To identify a crystal with a surface energy of 2.788 J/m² (tolerance 0.090 J/m²) among 9 films with (001) faces, PBEsol calculations were run in GPAW for one candidate at a time. The mean nearest-neighbour distance of each candidate, known from earlier calculations, is listed below.

| candidate | crystal structure | film | mean nearest-neighbour distance (Å) |
|---|---|---|---|
| NaBr(001) | rock salt | 5.9 Å | 2.9110 |
| HfTa2C3(001) | I4/mmm | 20.2 Å | 2.1988 |
| MgCuAs(001) | P4/nmm | 6.2 Å | 2.6443 |
| HfMoSi(001) | Pnma | 8.1 Å | 2.5644 |
| ScSe(001) | rock salt | 8.1 Å | 2.6084 |
| Ta(001) | Pm-3n | 3.3 Å | 2.5399 |
| Ga(001) | Cmce | 6.7 Å | 2.6939 |
| Fe(001) | fcc | 3.4 Å | 2.4192 |
| TaGe2(001) | Fddd | 11.1 Å | 2.5945 |

Among films with (001) faces, earlier results showed that the surface energy was mostly lower where the mean nearest-neighbour distance was larger, and candidates were chosen accordingly. The initial candidate, Ga(001), gave a surface energy of 0.573 J/m². The result was too low, so a crystal with a smaller mean nearest-neighbour distance was chosen next: Fe(001), with a mean nearest-neighbour distance of 2.4192 Å. It gave 2.813 J/m². This crystal was therefore the one sought, and the search ended.